Among 15 crystals that contain yttrium, I looked for an entropy at 298 K of 24.0 J/(K·mol of atoms) to within 1.0 J/(K·mol of atoms), calculating one candidate at a time with PET-OMAD-S in UPET 0.3.1. The mean atomic mass is already known for all candidates, as listed here:

```
candidate           mean atomic mass (u)
KYTe2 (R-3m)                        95.8
YZn5 (P6/mmm)                       69.3
YTlSe2 (R-3m)                      112.8
YCu5 (P6/mmm)                       67.8
YTlTe2 (R-3m)                      137.1
YOF (R-3m)                          41.3
LaY3Se4 (Pm-3m)                     90.2
YAl2 (cubic Laves)                  47.6
YZn (CsCl type)                     77.1
YScP2O8 (I-4m2)                     27.0
Y3CuAu2 (P-3m1)                    120.7
YCuO2 (P6_3/mmc)                    46.1
Y3ScNi4Bi4 (P-43m)                 115.2
Y4As3P (Pm-3m)                      76.4
YNi2 (cubic Laves)                  68.8
```

Among crystals that contain yttrium, earlier results suggest that a higher mean atomic mass mostly goes with a higher entropy at 298 K. That gave me a way to choose.

1. I started with Y4As3P, which gives 32.9 J/(K·mol of atoms).
2. The result is above the target, so I picked YAl2, whose mean atomic mass is lower at 47.6 u. It gives 29.2 J/(K·mol of atoms).
3. Since the value is too high, I chose YOF, with a mean atomic mass of 41.3 u, which is lower. The result is 21.3 J/(K·mol of atoms).
4. Falling short of the target, I turned to a crystal with a higher mean atomic mass, YCuO2 at 46.1 u. It gives 23.6 J/(K·mol of atoms).

This crystal fits the target of 24.0 J/(K·mol of atoms), and I stopped there after four runs.